Tuning the ionisation energy of Si2Sn (Imma) by thickness of a hydrogen-capped film with (110) faces

At which thickness of a hydrogen-capped film with (110) faces does Si2Sn (Imma) have an ionisation energy of 5.24 eV, to within 0.05 eV? We address this with rev-vdW-DF2 calculations in CP2K. Structural relaxation was done separately, using PBE. Calculations could be carried out at 3.9, 5.8, 7.7 and 9.7 Å and at no other settings.

A first calculation at 9.7 Å returns 4.78 eV. Since the first setting lies at one end of the range, a result that is too low leaves only one side open. The search moves to 7.7 Å. This run gives 4.92 eV. The last step went the right way but not far enough. The next run is at 5.8 Å, further on. It gives 5.21 eV. The tolerance is met, and the search stops after three runs.